## The minimum direct gap of MgZn2Cd2S5 (R3m) as a function of pressure

This brief looks for the pressure at which MgZn2Cd2S5 (R3m) has a minimum direct gap of 3.12 eV, to within 0.01 eV. The calculations use mBJ and are run with VASP. The structures used here come from an earlier relaxation with PBE. For reference, the available settings are 0, 2, 4 and 6 GPa, and no others.

We begin at 0 GPa, which gives 3.02 eV. Since the first run already used the outermost setting and fell short, only one side of the range is left to try. With 2 GPa, the value comes out at 3.09 eV. Since the change was in the right direction but too small, we continue to 4 GPa, which yields 3.14 eV. Neither 2 GPa nor 4 GPa gives a result within the tolerance, although the target of 3.12 eV lies between them and they are neighbours. The closer of the two is 4 GPa, at 3.14 eV. Linear interpolation puts the target at about 3.2 GPa.